The task was to find the biaxial strain in the (0001) plane that brought the minimum direct gap of LiNbS3 (R3c) to 2.57 eV, within 0.01 eV. Each run was a PBE0@PBE calculation done in GPAW. Before these calculations, the crystal structures had been relaxed with r2SCAN. We restricted ourselves to -4.5, -3, -1.5 and 0 %, because no calculations could be carried out at any other setting.

At 0 %, the first calculation gave 2.62 eV. We had started at one end of the range, and the result there was already too high. Because no setting lay further out on that side, the search could only continue in the other direction. The next run used −1.5 % and returned 2.57 eV. This met the target of 2.57 eV within the tolerance, so we stopped.